Candidates among crystals that contain silicon with a prescribed mean nearest-neighbour distance

Calculations with PBEsol in VASP, performed for one candidate at a time, were used to find which of 10 crystals that contain silicon has a mean nearest-neighbour distance of 1.94 Å, within 0.03 Å. For every candidate, the mean atomic mass is available beforehand, as listed below.

| candidate | structure | mean atomic mass (u) |
|---|---|---|
| Ti3TaSi4 | Pmmm | 54.61 |
| HfPtSi | Pnma | 133.89 |
| Ni6Si2C | P-62m | 46.70 |
| NiSi | C2/c | 43.39 |
| LiLaSi3 | I4mm | 46.02 |
| SiSnC2 | R3m | 42.70 |
| V3Si | Fm-3m | 45.23 |
| KLaSiCO6 | Pmn2_1 | 31.41 |
| Ti3SiO8 | Pm | 24.97 |
| Pd2Pt2SiGe | P-6m2 | 117.29 |

Among crystals that contain silicon, a higher mean atomic mass has mostly gone with a larger mean nearest-neighbour distance in earlier results. The search was guided by this relation. The first candidate, LiLaSi3, gives a mean nearest-neighbour distance of 2.60 Å. Next, Ti3SiO8 was chosen for its lower mean atomic mass of 24.97 u, since the previous value was too high. It yields 1.77 Å. Assuming a linear relation between the last two points, the target corresponds to a mean atomic mass of roughly 29.28 u. Among the candidates left, KLaSiCO6 is closest at 31.41 u, and it yields 1.66 Å. This step, to KLaSiCO6, went against the rule of thumb, indicating that the mean atomic mass alone does not decide. The search was continued. Being too low, the value calls for a higher mean atomic mass. For V3Si, with 45.23 u, the result is 2.54 Å. Following the linear estimate of about 35.81 u for the mean atomic mass, the next candidate was SiSnC2 (42.70 u), which yields 1.95 Å. No other candidates were needed, because this crystal meets the target of 1.94 Å within the tolerance.